Solution: choosing one of the crystals that contain niobium by its band gap

I search 16 crystals that contain niobium for a band gap of 3.48 eV, allowing 0.10 eV. One candidate at a time, I compute the band gap with WC in GPAW. I did not relax the structures again, as this had been done beforehand with PBE.

I use the known mean atomic mass of the candidates, given in the following table.

```
candidate                 mean atomic mass (u)
Sc2TaNbO8 (Pmmm)                         40.98
Na3NbO8 (I-42m)                          24.16
Y3NbO7 (Cmmm)                            42.87
TaNbAl2O8 (Cm)                           37.98
Li2TaNbS6 (R3)                           48.01
Na2TaNbS6 (R3)                           51.22
TaNbN2 (P-6m2)                           75.47
ScNbO4 (P-4m2)                           33.64
LiNbO3 (R3c)                             29.57
CsLiNb2O6 (R3)                           42.17
LuNbO4 (P2_1)                            55.31
NbTeO (Cmmm)                             78.83
TaNb2C3 (Cm)                             67.13
KNbO3 (cubic perovskite)                 36.00
Nb3Sb (Pm-3n)                           100.12
YTaNbAlO8 (P2)                           43.14
```

Earlier results for crystals that contain niobium show that those with a higher mean atomic mass mostly have a smaller band gap. I use this to choose the next candidate. For KNbO3, my first candidate, I obtain 1.46 eV. The result is below the target. Next I try LiNbO3, whose mean atomic mass is lower (29.57 u), and obtain 3.47 eV. Answer: LiNbO3. Its value of 3.47 eV meets the target after two runs.